### Selection of a crystal from crystals that contain arsenic for a set shear modulus

The question addressed was which of 11 crystals that contain arsenic would have a shear modulus of 37.9 GPa with a tolerance of 0.7 GPa. Calculations with RPBE in SIESTA 5.4.2 were performed on one candidate at a time. Values of the mean nearest-neighbour distance for each candidate were available from earlier calculations and are listed in the following table.

```
candidate,structure,mean nearest-neighbour distance (Å)
In4AsP3,P-43m,2.631
GaInSbAs,Pmm2,2.674
Al3SbAs2,P3m1,2.543
Zr4Co4Sb3As,P-43m,2.626
In3AsP2,Imm2,2.633
In4Sb3As,P-43m,2.819
In2AsP,P3m1,2.649
Al3Sb2As,Imm2,2.590
GaAs,wurtzite,2.530
GaInBiAs,Pmm2,2.712
InAs,Pa-3,2.687
```

For crystals that contain arsenic, previous results indicated that the mean nearest-neighbour distance and the shear modulus mostly moved in opposite directions, those with a larger mean nearest-neighbour distance having a lower shear modulus. This informed the selection.

For In4Sb3As, the first candidate, the calculated shear modulus was 19.3 GPa. Being too low, the result led to the choice of GaInBiAs, a crystal with a smaller mean nearest-neighbour distance of 2.712 Å, which yielded 20.0 GPa. As the value fell short of the target, the next candidate was Al3Sb2As, whose mean nearest-neighbour distance was smaller at 2.590 Å. The result was 32.6 GPa. By a linear estimate from the two latest results, the target corresponds to a mean nearest-neighbour distance of about 2.539 Å. The closest remaining candidate, Al3SbAs2 at 2.543 Å, yielded 35.7 GPa. A linear estimate based on the last two results gave a mean nearest-neighbour distance of about 2.510 Å. The candidate GaAs (wurtzite), with 2.530 Å, was closest and resulted in 38.7 GPa. The search, which comprised five runs in total, did not produce the wanted crystal. Its guiding rule and the results obtained up to that point required a mean nearest-neighbour distance from 2.530 Å to 2.543 Å, and no remaining candidate met this condition. The nearest result, 38.7 GPa, belonged to GaAs (wurtzite).